## Finding the strain along [100] under uniaxial stress that gives Al2GaInN4 (Pm) the wanted minimum direct gap

I want to find the strain along [100] under uniaxial stress at which Al2GaInN4 (Pm) has a minimum direct gap of 1.58 eV, to within 0.01 eV. The runs use PBEsol in PySCF 2.15.1. The setup allows runs at -0.75, 0, +0.75 and +1.5 %, with no settings in between or beyond these.

The run at -0.75 % comes out at 1.70 eV. The starting point was the extreme setting, and the value it produced was too high. Because no setting lies further out, the remaining candidates are all on one side. Running +0.75 % gives 1.58 eV. The result is within the tolerance, so no further runs are needed. The search took two runs in total.